I want to find which of 11 crystals of space group Pmm2 has a mean nearest-neighbour distance of 2.049 Å, within 0.020 Å. I calculate the mean nearest-neighbour distance one candidate at a time with MACE-MPA-0 in MACE 0.3.16.

The mean atomic mass is already known for every candidate and is listed below.

| candidate | mean atomic mass (u) |
|---|---|
| Hf3Si2Ge2SnO16 | 46.3 |
| Si2Ge3Pb2C | 87.6 |
| In4As3P | 89.4 |
| KInSO | 50.5 |
| Ta2SiC | 100.5 |
| Zr4Hf3Ge | 121.6 |
| RbTiSeO | 57.1 |
| PdPt5Si5Ge | 107.9 |
| ZrWS2 | 84.8 |
| SrCaZrTiO6 | 36.3 |
| KScSn2O6 | 41.7 |

Earlier results for crystals of space group Pmm2 show that those with a higher mean atomic mass mostly have a larger mean nearest-neighbour distance. I use this to guide the choice.

1. My first calculation is for In4As3P. The result is 2.632 Å.
2. Too high, so I move to a lower mean atomic mass and pick SrCaZrTiO6 (36.3 u). The result is 2.042 Å.

That matches the target of 2.049 Å, so the search ends here after two runs.